### Memo: which of the crystals of four elements meets the wanted minimum direct gap

Out of 12 crystals of four elements, I want one whose minimum direct gap comes to 4.77 eV within 0.20 eV. The calculations use PBE0@PBE in GPAW, and I do them for one candidate at a time. I did not relax the structures in this step. They had been relaxed with PBEsol beforehand.

For each candidate I already have the mean atomic mass:

\begin{tabular}{lr}
\hline
candidate & mean atomic mass (u) \\
\hline
AlGaIn2S6 (P-6m2) & 52 \\
ZnGa4CdO8 (F-43m) & 42 \\
InBSbP (P3m1) & 70 \\
AlInAsP (R3m) & 62 \\
Cd4TeSe2S (Pmm2) & 96 \\
Al2GaInO6 (R3) & 33 \\
Cs2Pt3Se2S2 (Fmm2) & 119 \\
Li4YTaO6 (C2) & 33 \\
Ba2ZrGeO6 (Amm2) & 53 \\
Y8Te3SO8 (P4/mmm) & 63 \\
MgZnCd2O4 (Amm2) & 47 \\
LaYGa2O6 (R32) & 46 \\
\hline
\end{tabular}

Earlier results for crystals of four elements show that those with a higher mean atomic mass mostly have a smaller minimum direct gap. This relation guides the choice among the candidates.

The first candidate is Cd4TeSe2S, with a minimum direct gap of 2.03 eV. That is too low, so the next candidate should have a lower mean atomic mass. I chose Ba2ZrGeO6, whose mean atomic mass is 53 u. It gives 4.85 eV. I stopped after two runs, since Ba2ZrGeO6 gives 4.85 eV and so meets the target.